The aim is to find, among 8 crystals of three elements, one with a volume per atom of 24.60 Å³, to within 0.40 Å³. Candidates are calculated one after another with PBE, using VASP.

The mean atomic mass of each candidate is already known and is listed below.

```json
[
  {"candidate": "EuMoN2", "structure": "P6/mmm", "mean atomic mass (u)": 68.98},
  {"candidate": "Ge2Sb2S", "structure": "Cmmm", "mean atomic mass (u)": 84.17},
  {"candidate": "DyGe3P", "structure": "P4mm", "mean atomic mass (u)": 82.27},
  {"candidate": "InBiO4", "structure": "P2/c", "mean atomic mass (u)": 64.63},
  {"candidate": "ZrSi3N3", "structure": "P4mm", "mean atomic mass (u)": 31.07},
  {"candidate": "ZnBe3Se", "structure": "P3m1", "mean atomic mass (u)": 34.28},
  {"candidate": "BaSrAl4", "structure": "F-43m", "mean atomic mass (u)": 55.48},
  {"candidate": "ZrTeBr", "structure": "P-6m2", "mean atomic mass (u)": 99.58}
]
```

For crystals of three elements, earlier results suggest that mean atomic mass and volume per atom rise together: a higher mean atomic mass usually means a larger volume per atom. This is how the candidates are chosen.

1. Candidate 1 is ZrSi3N3. The calculation gives 17.98 Å³.
2. The result is too low. We move to a crystal with a higher mean atomic mass, InBiO4 (64.63 u), which gives 13.71 Å³.
3. For InBiO4 the value went the wrong way. This shows that mean atomic mass is only a rough guide, and the search continues. Since the value lies below the target, we take Ge2Sb2S, whose mean atomic mass is higher at 84.17 u. Its result is 24.46 Å³.

So this crystal meets the target 24.60 Å³, and no further candidates need to be checked.